Which of the crystals of space group Cm that contain arsenic has the required minimum direct gap

Among 9 crystals of space group Cm that contain arsenic, we seek one whose minimum direct gap is 0.8 eV, to within 0.1 eV. Each candidate is calculated in turn with LDA, using CP2K 2026.2.

We begin from the values of formation energy found in earlier calculations, which are given for each candidate in the table.

<table>
<tr><th>candidate</th><th>formation energy (eV/atom)</th></tr>
<tr><td>AlGaInAs3</td><td>-0.338</td></tr>
<tr><td>AlGaIn3As3P2</td><td>-0.295</td></tr>
<tr><td>AlGa2InAs4</td><td>-0.314</td></tr>
<tr><td>Al3AsP2</td><td>-0.582</td></tr>
<tr><td>Al5InAs2P4</td><td>-0.506</td></tr>
<tr><td>Ga3AlAs4</td><td>-0.361</td></tr>
<tr><td>Al3Ga5As8</td><td>-0.391</td></tr>
<tr><td>Ga7As2P3N2</td><td>-0.340</td></tr>
<tr><td>Ga3InAsP3</td><td>-0.331</td></tr>
</table>

Since earlier results for crystals of space group Cm that contain arsenic show that a higher formation energy mostly accompanies a smaller minimum direct gap, we let the formation energy guide the choice.

1. For Al3AsP2, the first candidate, the minimum direct gap is found to be 1.9 eV.
2. Too high a value calls for a higher formation energy. The next candidate is Al3Ga5As8, at -0.391 eV/atom, and it yields 0.8 eV.

With 0.8 eV, Al3Ga5As8 meets the target of 0.8 eV. The search required two runs.